The goal was to find, among 11 crystals of three elements, a crystal with a maximum zone-centre phonon frequency without LO shift of 222 cm⁻¹, give or take 30 cm⁻¹. Candidates were calculated one by one with PBE in the unnamed plane-wave code.

For each candidate, the mean nearest-neighbour distance was known from previous calculations. These values are collected in the following table.

```
candidate  structure  mean nearest-neighbour distance (Å)
Si5GeC2           Cm                               1.9330
LiHF2           R-3m                               1.3735
KTaS3            R3c                               2.4841
AlNi6Sn2       P-62m                               2.4581
LuPO4       I4_1/amd                               1.6783
Ga4Sb3As        Amm2                               2.5960
AlAgTe2         R-3m                               2.8889
WMoC           I-4m2                               2.0827
AlGa2N3       P6_3mc                               1.9348
Ga3SbAs2        P3m1                               2.5175
AgAuPd2         C2/m                               2.8477
```

Previous calculations on crystals of three elements had shown a tendency for the maximum zone-centre phonon frequency without LO shift to be lower when the mean nearest-neighbour distance was larger. That tendency guided which candidate came next.

AgAuPd2 was calculated first. Its maximum zone-centre phonon frequency without LO shift came to 188 cm⁻¹.

The result fell short, so a crystal with a smaller mean nearest-neighbour distance came next. Ga4Sb3As, at 2.5960 Å, gave 220 cm⁻¹.

This crystal met the target, and the search ended there.